## A search among crystals of three elements for a given transverse speed of sound

To identify which of 12 crystals of three elements has a transverse speed of sound of 3.84 km/s, within 0.08 km/s, candidates are calculated singly with LAK in VASP.

Each candidate is listed below with its mean atomic mass, which is already known.

| candidate | structure | mean atomic mass (u) |
|---|---|---|
| CsAlO2 | Fd-3m | 48.0 |
| SrHfO3 | cubic perovskite | 62.8 |
| KNbO3 | R3m | 36.0 |
| SrHfSe3 | cubic perovskite | 100.6 |
| BaHF | half-Heusler | 52.4 |
| BeSeO4 | I-4 | 25.3 |
| Al4AsP3 | P-43m | 34.5 |
| ZrGeO3 | cubic perovskite | 42.4 |
| Ca2TeSe | P4/mmm | 71.7 |
| ScInN2 | P4/mmm | 46.9 |
| SrHfS3 | cubic perovskite | 72.5 |
| Ba4TeSe3 | Pm-3m | 114.2 |

In earlier results for crystals of three elements, the transverse speed of sound is mostly lower when the mean atomic mass is higher. This relation is used to select the next candidate.

The calculation for ScInN2, chosen first, gives a transverse speed of sound of 4.33 km/s. This is above the target, so the next candidate has a higher mean atomic mass: SrHfO3, with a mean atomic mass of 62.8 u. It gives 3.80 km/s. The target of 3.84 km/s is met by SrHfO3, at 3.80 km/s. The search took two runs.